Matching a wanted band gap within crystals that contain lithium

We have 14 crystals that contain lithium and want one whose band gap is 1.5 eV, give or take 0.2 eV. The band gap is calculated with PBE0@PBE in GPAW 26.7.0, one candidate at a time. The crystal structures were relaxed beforehand with PBE. Below is the mean atomic mass for every candidate, known before the search starts.

<table>
<tr><th>candidate</th><th>structure</th><th>mean atomic mass (u)</th></tr>
<tr><td>LiRhO2</td><td>Fd-3m</td><td>35</td></tr>
<tr><td>Li4GaIn3Se8</td><td>R3m</td><td>67</td></tr>
<tr><td>LiYSeO</td><td>P3m1</td><td>48</td></tr>
<tr><td>NaLiS</td><td>half-Heusler</td><td>21</td></tr>
<tr><td>NaLi6BiO6</td><td>R-3m</td><td>26</td></tr>
<tr><td>Na3Li2Cl5</td><td>C2/m</td><td>26</td></tr>
<tr><td>LiCl</td><td>rock salt</td><td>21</td></tr>
<tr><td>Li2TaNbO6</td><td>R-3</td><td>38</td></tr>
<tr><td>CsLiTa2O6</td><td>R3m</td><td>60</td></tr>
<tr><td>Li4TaSbO6</td><td>C2</td><td>36</td></tr>
<tr><td>LiGaO2</td><td>Pna2_1</td><td>27</td></tr>
<tr><td>Li2ZrAlBO6</td><td>R3m</td><td>22</td></tr>
<tr><td>LiGaF4</td><td>R-3m</td><td>25</td></tr>
<tr><td>Na3LiCl4</td><td>P-43m</td><td>27</td></tr>
</table>

Earlier results for crystals that contain lithium show that those with a higher mean atomic mass mostly have a smaller band gap. We use this to guide the choice.

1. Our first calculation, for LiGaO2, gives 5.6 eV.
2. Too high. Going to a higher mean atomic mass, we tried CsLiTa2O6 (60 u) and got 5.4 eV.
3. To bring the value down to the target, we chose a crystal with a higher mean atomic mass, namely Li4GaIn3Se8 at 67 u. The result is 1.6 eV.

This crystal meets the target of 1.5 eV, which completes the search.